We search 10 crystals that contain selenium for one with a maximum zone-centre phonon frequency without LO shift of 1035 cm⁻¹ to within 100 cm⁻¹, running r2SCAN+D3(BJ) calculations in the unnamed plane-wave code one candidate at a time.

Earlier calculations give the mean nearest-neighbour distance of each candidate, listed below.

```
candidate  structure  mean nearest-neighbour distance (Å)
MoSeS            R3m                                2.445
H6Se4C13         P-1                                1.309
MgSe       rock salt                                2.717
As3PSe6           Pm                                2.421
ScPSe2S2          C2                                2.171
GaInSeS2      Cmc2_1                                2.352
H3SeC4        P2_1/c                                1.216
GaPSe2S2          C2                                2.147
SeC             Pnma                                1.667
InSbTeSe2        R3m                                2.834
```

Among crystals that contain selenium, a larger mean nearest-neighbour distance has mostly gone with a lower maximum zone-centre phonon frequency without LO shift in earlier results, which helps us decide what to try.

The first candidate is H3SeC4, with a maximum zone-centre phonon frequency without LO shift of 3237 cm⁻¹. Since the result is above the target, we pick a crystal with a larger mean nearest-neighbour distance, namely GaPSe2S2 (2.147 Å). It gives 536 cm⁻¹. Since the result is below the target, we pick a crystal with a smaller mean nearest-neighbour distance, namely SeC (1.667 Å). It gives 1061 cm⁻¹. With this result within the tolerance, we have found our crystal after three runs in total.